Our goal was a density of 13.4 g/cm³, within 0.1 g/cm³, for ZnAu (CsCl type). The question was which pressure gave this, and we found out by calculation with PET-OMat-S in UPET 0.3.1. We restricted ourselves to 0, 4, 8 and 12 GPa, because no calculations could be carried out at any other setting.

The first run, at 8 GPa, gave 14.3 g/cm³. At this point the value was too high. We knew that pressure raises the density, so we chose 4 GPa as the next setting, on the side that this pointed to. It gave 13.9 g/cm³. The last two runs defined a straight line, which met the target at about −1.0 GPa. We chose 0 GPa as the nearest setting, and it gave 13.5 g/cm³. This met the target of 13.4 g/cm³ within the tolerance, so we stopped.